**Finding the biaxial strain in the (010) plane that gives Si3GeO8 (P2/m) a chosen minimum direct gap**

Using PBEsol in VASP 6.6.1, we look for the biaxial strain in the (010) plane that brings the minimum direct gap of Si3GeO8 (P2/m) to 4.2 eV, within 0.1 eV. Calculations are available at -2, -1, 0, +1 and +2 % and at no other settings.

At 0 %, the first run gives a value of 3.8 eV. This is too low, and a single run does not show which way to go. So a second run is made at +2 %. It gives 3.6 eV. Since the last step went the wrong way, the next run is at -2 %, on the other side. The result is 4.2 eV. Since this is close enough to 4.2 eV, the search is complete.